At which strain along [001] under uniaxial stress does the transverse strain of GaInN2 (Cm) reach −0.70 %, within 0.07 %? Calculations with PBEsol in VASP answer this. The data set covers -3, -1.5, +1.5 and +3 % and no other settings.

We start at −1.5 %. This gives 0.38 %. The last value was too high. It is known that a crystal that is stretched in one direction usually shrinks across it. The next run therefore uses +3 %, and the result is −0.66 %. That is within the tolerance. In total the search took two runs.